The aim of this search is the strain along [0001] under uniaxial stress that brings the minimum direct gap of Mg4ZnO5 (R-3m) to 3.38 eV within 0.01 eV. All runs use PBEsol in VASP 6.6.1. I have set up calculations at -1.5, -1, -0.5 and 0 % only. Settings between these values are not possible.

At -1.5 % I get 3.48 eV. Since the first value, taken at one end of the available settings, was too high, the remaining candidates all lie on a single side. Next comes -1 %, and it gives 3.45 eV.

A straight line through the last two runs reaches the target at about +0.17 %. The nearest available setting is 0 %, which gives 3.38 eV. That is close enough to the target of 3.38 eV, and the search ends here.